## Screening crystals that contain barium by mean nearest-neighbour distance

Calculations with SevenNet-0 in SevenNet are run on 14 crystals that contain barium, one after the other, until one has a mean nearest-neighbour distance of 2.1679 Å within 0.0200 Å.

The candidates and their known mean atomic mass are listed here.

```
candidate,mean atomic mass (u)
BaCaZr2O6 (Cmmm),45.6
BaSrZrTiO6 (I-4),46.0
BaFe2As2 (I4/mmm),79.8
Ba2NbO4 (I4/mmm),61.7
BaAl2AuGe (I4mm),92.2
Ba3HfSn2O9 (P4/mmm),64.8
Ba2SrTi3O9 (P-3m1),43.3
Ba4ZrSn3O12 (Im-3m),59.4
BaSrFeBiO6 (F-43m),58.6
Ba3SrZr2Nb2O12 (I4mm),53.0
Ba3NbGa3Si2O14 (P321),43.2
Ba2Hf2SO5 (I4/mmm),74.4
Ba2GeTe3 (P-3m1),121.7
Ba4ZrHfSn2O12 (I4/mmm),62.4
```

For crystals that contain barium, a higher mean atomic mass mostly goes with a larger mean nearest-neighbour distance. The choice of candidate follows this. A first calculation on Ba3SrZr2Nb2O12 gives 2.2467 Å. To bring the value down, a crystal with a lower mean atomic mass is chosen. This is BaSrZrTiO6 (46.0 u), which gives 2.1623 Å. That is within the tolerance, so this crystal is the one sought. The search took two runs.